The task is to find the strain along [0001] under uniaxial stress at which NiSb (NiAs type) has a density of 9.168 g/cm³. A deviation of 0.010 g/cm³ is allowed. Each run is a calculation with LDA, done in GPAW. A calculation is possible at -3, -1.5, 0, +1.5 and +3 %, but at no other setting.

At +1.5 %, the first calculation gives 9.145 g/cm³.

We have a value that is too low. It is known that stretching a crystal usually lowers its density. This points to 0 % as the next setting. That run gives 9.200 g/cm³.

The settings 0 % and +1.5 % are neighbours. The target 9.168 g/cm³ lies between their results, but neither result is within the tolerance. The closest is +1.5 %, with 9.145 g/cm³. A straight line between the two results reaches the target at about +0.9 %.